### Li2S (antifluorite): solving for the share of Li replaced by Na that yields a given volume per atom

The question here is at which share of Li replaced by Na the volume per atom of Li2S (antifluorite) reaches 19.5 Å³, within 0.4 Å³. We answer it with PBEsol calculations in SIESTA. Only the following settings are available for runs: 0, 16.7, 50, 83.3 and 100 %.

The first run, at 100 %, gives 23.2 Å³.

With the first run at the end of the range already too high, every remaining candidate lies on one side. The workflow picks 50 % and obtains 19.7 Å³. This is within the tolerance of the target, so the search stops here.